## On the thickness of a film with (001) faces required for a given minimum direct gap of NaBr (rock salt)

The task is to find the thickness of a film with (001) faces at which the minimum direct gap of NaBr (rock salt) reaches 3.686 eV, within 0.010 eV. This is answered by calculations with LDA+SOC in GPAW. The structures entering these calculations were taken from an earlier relaxation with PBE. Runs are possible at 6, 9.1, 12.1 and 15.1 Å, and at no intermediate or other setting.

Starting at 12.1 Å, the calculation gives 3.728 eV. The value is too high, but the direction in which to move is not yet known. A second run is therefore made at 15.1 Å, giving 3.686 eV. The result agrees with the target of 3.686 eV within the tolerance, so the search is complete after two runs.